We searched 12 crystals that contain oxygen for one with a band gap of 1.10 eV, within 0.20 eV, computing the band gap of each candidate in turn with PBEsol+D3 in GPAW. Before the calculations, the structures were relaxed with a different method, r2SCAN. The mean atomic mass, already known for every candidate, is listed below.

| candidate | mean atomic mass (u) |
|---|---|
| Ga8GeSnO16 (P-1) | 39 |
| MgZnO2 (P3m1) | 30 |
| CdO (P4_2/mnm) | 64 |
| ZnSiO3 (R3c) | 28 |
| Sr2CuO4 (I4/mmm) | 43 |
| ZnGeO3 (R3c) | 37 |
| Ca2CuO3 (Immm) | 32 |
| In2O3 (R-3c) | 56 |
| Sr2MgGe2O7 (P-42_1m) | 38 |
| MgO (rock salt) | 20 |
| CsAgO (I4/mmm) | 86 |
| Sr2MgSi2O7 (P-42_1m) | 31 |

In earlier results for crystals that contain oxygen, the band gap was mostly smaller where the mean atomic mass was higher. The search uses this as a guide.

The first candidate is ZnSiO3, whose band gap comes out as 3.72 eV.

The value is above the target, and the next candidate therefore has a higher mean atomic mass. For In2O3, with 56 u, the result is 1.10 eV.

That is close enough to the target, 1.10 eV, and the search ends with this crystal after two runs.